**Search over strain along [100] under uniaxial stress for a target mean nearest-neighbour distance of TaNbBi2O8 (Pm)**

The aim was to find the strain along [100] under uniaxial stress at which the mean nearest-neighbour distance of TaNbBi2O8 (Pm) reached 2.046 Å, within 0.001 Å. Each run was a PBEsol calculation in VASP. Runs were possible only at -3, -1.5, 0, +1.5 and +3 %.

The first run, at -1.5 %, gave 2.048 Å. The value exceeded the target, and one run alone gave no direction. A run at -3 % followed and gave 2.049 Å. A linear estimate from the last two runs put the target at about +1.5 %, so the next run was at +1.5 %, the closest setting available. It gave 2.042 Å. With the target between the values at -1.5 % and +1.5 %, the next setting was 0 %, which gave 2.046 Å. Since this lay within the tolerance, the search was complete.

All runs described above are listed below in the order in which they were carried out.

\begin{tabular}{lr}
\hline
strain (\%) & mean nearest-neighbour distance (Å) \\
\hline
-1.5 & 2.048 \\
-3 & 2.049 \\
1.5 & 2.042 \\
0 & 2.046 \\
\hline
\end{tabular}